We look for a crystal among 16 crystals of three elements whose density is 7.683 g/cm³, to within 0.300 g/cm³. Candidates are calculated one by one with PBEsol in GPAW 26.7.0. Before the search, we already know the mean atomic mass of each candidate, as listed below.

```
candidate,structure,mean atomic mass (u)
ZrTiSi2,Pmmn,49
Pb5Te2Se3,C2/m,153
Cs2PtBr6,Fm-3m,104
TaNb2P3,Cm,77
B5P4N,Cm,19
CoCuW2,P4/mmm,123
Zn2HgSn,F-43m,113
AlGa7Pt4,Amm2,108
SiGe9Sn2,Cm,77
In5CuSe8,P-42m,91
LiAuTe,P6_3/mmc,111
TaNbC,P2/m,95
CoNi2Mo,F-43m,68
Mg6GaCu,Amm2,35
YMo4N5,P4/mmm,54
AgSnF6,P-1,43
```

We rely on a trend seen in earlier results for crystals of three elements. Those with a higher mean atomic mass mostly have a higher density.

The search begins with Cs2PtBr6, and the result is 5.214 g/cm³. The value lies below the target. The next candidate, CoCuW2, has a higher mean atomic mass of 123 u and yields 15.448 g/cm³. A straight line through the two latest results meets the target at a mean atomic mass of about 109 u, so the next candidate is AlGa7Pt4, at 108 u. It yields 10.347 g/cm³. No candidate was found. Going by the results collected and the rule used to choose candidates, a crystal that meets the target would have a mean atomic mass between 104 u and 108 u. None of the candidates still untried falls there. The best result, 5.214 g/cm³, belongs to Cs2PtBr6.